My target is a density of 4.983 g/cm³ for NaLiTaNbO6 (C2), with a tolerance of 0.010 g/cm³. I vary the biaxial strain in the (100) plane and calculate each setting with SevenNet-l3i5 in SevenNet. For this question I am limited to the settings -2, -1, 0, +1 and +2 %, and I cannot place runs between them.

I started at +1 %, which gives 4.829 g/cm³.

The value so far was too low. Since stretching a crystal usually lowers its density, I moved to -1 %, on the side this points to, and obtained 4.977 g/cm³. This result lies within the tolerance, and I ended the search at this point.